We look for a work function of 4.60 eV, within 0.08 eV, among 10 films that contain silicon. The candidates are calculated one after the other with r2SCAN, run in VASP 6.6.1.

Earlier calculations give the mean nearest-neighbour distance of each candidate. The table below lists these values.

<table>
<tr><th>candidate</th><th>crystal structure</th><th>film</th><th>mean nearest-neighbour distance (Å)</th></tr>
<tr><td>TaAlSiC(11-20)</td><td>R3m</td><td>4.5 Å</td><td>2.1603</td></tr>
<tr><td>BaAlSi(11-20)</td><td>P-6m2</td><td>6.4 Å</td><td>2.7630</td></tr>
<tr><td>SrSi2(110)</td><td>I4_1/amd</td><td>4.7 Å</td><td>2.6093</td></tr>
<tr><td>WMoSi4(110)</td><td>P4/mmm</td><td>4.5 Å</td><td>2.5181</td></tr>
<tr><td>Ni2MoSi3(11-20)</td><td>R3m</td><td>7.5 Å</td><td>2.2975</td></tr>
<tr><td>WSi2(110)</td><td>I4/mmm</td><td>6.8 Å</td><td>2.5253</td></tr>
<tr><td>CoNi2Si6(100)</td><td>I4/mmm</td><td>7.6 Å</td><td>2.2997</td></tr>
<tr><td>Zr3Ru2MoSi3(010)</td><td>Amm2</td><td>11.8 Å</td><td>2.5631</td></tr>
<tr><td>CoNiSi4(11-20)</td><td>R-3m</td><td>7.5 Å</td><td>2.2984</td></tr>
<tr><td>Si7C(100)</td><td>C2/m</td><td>3.7 Å</td><td>2.1466</td></tr>
</table>

For films that contain silicon, earlier results suggest a pattern. Where the mean nearest-neighbour distance is larger, the work function is mostly smaller. We let this guide the search.

Our first calculation is for WSi2(110). The work function is 4.32 eV. Too low. To bring the value up, we move to a smaller mean nearest-neighbour distance. The next candidate is WMoSi4(110) with 2.5181 Å, and it gives 4.40 eV. The result falls short of the target. So we look for a smaller mean nearest-neighbour distance and take CoNi2Si6(100), with 2.2997 Å. Its result is 4.98 eV. No crystal turned up this time. Taken together, the results and the search rule point to a mean nearest-neighbour distance between 2.2997 Å and 2.5181 Å. Yet every candidate still untried lies outside that interval. So the search closes here, and the best result remains that of WMoSi4(110), with 4.40 eV.